**Finding the strain along [100] under uniaxial stress that sets the minimum direct gap of Ga2InP3 (I-4m2)**

The target is a minimum direct gap of 0.998 eV for Ga2InP3 (I-4m2), with a tolerance of 0.007 eV. The strain along [100] under uniaxial stress is varied, and each setting is calculated with PBEsol in the unnamed code. Only the values -3.6, -2.4, -1.2 and 0 % can be sampled in the calculations.

At -1.2 %, the first run gives 1.111 eV. Too high so far. To find the direction, a second run is made at 0 %, giving 1.141 eV.

The direction was wrong. A run on the other side, at -3.6 %, gives 1.001 eV. The result is within the tolerance, so the search stops. In total we made three runs.